Goal: find the biaxial strain in the (001) plane at which the density of Ti3Fe5 (Im-3m) reaches 7.11 g/cm³, within 0.01 g/cm³. Calculations with SevenNet-0 in SevenNet are used to answer this. Available settings for the runs: -3, -2, -1 and 0 %, and no others.

First run at 0 %: 6.99 g/cm³. With the value too low and the fact that stretching a crystal usually lowers its density, -1 % is the next setting to run. It yields 7.04 g/cm³. From the last two runs, a linear estimate gives roughly -2.4 %. The closest setting that can be run is -2 %, and it yields 7.08 g/cm³. Drawing a straight line through the two latest results puts the target at about -2.8 %, so -3 % is used as the nearest available setting. Result: 7.11 g/cm³. That is within tolerance, so the search stops here.